For MgO (rock salt), what biaxial strain in the (111) plane gives a density of 3.42 g/cm³ within 0.01 g/cm³? Calculations with PBE, done in VASP, will tell us. The available settings are -2.4, -1.2, 0, +1.2 and +2.4 %. Any answer therefore has to be one of these values.

The first run, at 0 %, gives 3.49 g/cm³. The result so far is too high. Since stretching a crystal usually lowers its density, the next setting should lie on the side that corrects this, so we ran +2.4 %, which gave 3.36 g/cm³.

A linear estimate from the last two runs puts the target at roughly +1.3 %. The nearest setting available is +1.2 %, and the run there yields 3.43 g/cm³. This result meets the target within the tolerance, so we stopped the search at this point.